Using r2SCAN in the unnamed code, we look through 13 crystals that contain oxygen one by one for a longitudinal speed of sound of 8.3 km/s, within 0.2 km/s. For every candidate, the mean atomic mass is known in advance and is listed below.

| candidate | mean atomic mass (u) |
|---|---|
| ZnSnO3 (C2/m) | 46 |
| ScZnAlO4 (R3m) | 29 |
| HfGeO4 (P-42_1m) | 53 |
| CaLa2MnO6 (R-3) | 47 |
| LuNbSi2O8 (I-4m2) | 38 |
| GdGa3O6 (R3) | 46 |
| SrWO4 (I4_1/amd) | 56 |
| BaCaTi2O6 (Fm-3m) | 37 |
| Zr2GeSnO8 (I-42m) | 42 |
| WO (Pm-3m) | 100 |
| Li3Ag5O4 (C2/m) | 52 |
| ZnCd3O4 (P-43m) | 58 |
| YNbO4 (P2/c) | 41 |

The choice is guided by earlier results for crystals that contain oxygen, in which candidates with a higher mean atomic mass mostly have a lower longitudinal speed of sound. For ZnCd3O4, the first candidate, the calculated longitudinal speed of sound is 4.7 km/s. The result is too low. Choosing a lower mean atomic mass, we take ScZnAlO4, whose mean atomic mass is 29 u, and get 8.1 km/s. This is the crystal we were looking for, so the search ends here.